The task is to pick out, from 14 crystals of space group P4/mmm, a crystal whose band gap is 3.3 eV within 0.2 eV. Each candidate is calculated in turn with HSE06@PBE, using GPAW 26.7.0. These values were computed on structures that had already been relaxed with r2SCAN. The table below gives the known mean atomic mass of each candidate.

```json
[
  {"candidate": "Li2BrCl", "mean atomic mass (u)": 32},
  {"candidate": "SrCaSn2O6", "mean atomic mass (u)": 46},
  {"candidate": "YAl5N6", "mean atomic mass (u)": 26},
  {"candidate": "Mg3ZnSe4", "mean atomic mass (u)": 57},
  {"candidate": "CsRbSn2Br6", "mean atomic mass (u)": 94},
  {"candidate": "KSn2BiO6", "mean atomic mass (u)": 58},
  {"candidate": "RbN3", "mean atomic mass (u)": 32},
  {"candidate": "Mg3ZnS4", "mean atomic mass (u)": 33},
  {"candidate": "Mg3ZnO4", "mean atomic mass (u)": 25},
  {"candidate": "BaCaZr2O6", "mean atomic mass (u)": 46},
  {"candidate": "BaZr2PbO6", "mean atomic mass (u)": 62},
  {"candidate": "Ba2TaAlO6", "mean atomic mass (u)": 58},
  {"candidate": "Tl2SnPbF6", "mean atomic mass (u)": 85},
  {"candidate": "Li6BrClO2", "mean atomic mass (u)": 19}
]
```

Earlier results for crystals of space group P4/mmm show that those with a higher mean atomic mass mostly have a smaller band gap, so I used that to guide the choice.

First came Ba2TaAlO6. Its band gap came out at 2.8 eV. The value is too low, so the next choice was SrCaSn2O6, whose mean atomic mass is lower at 46 u. It came out at 3.3 eV. Since that is close enough to 3.3 eV, this crystal is the one the search was meant to find, and the search ends after two runs.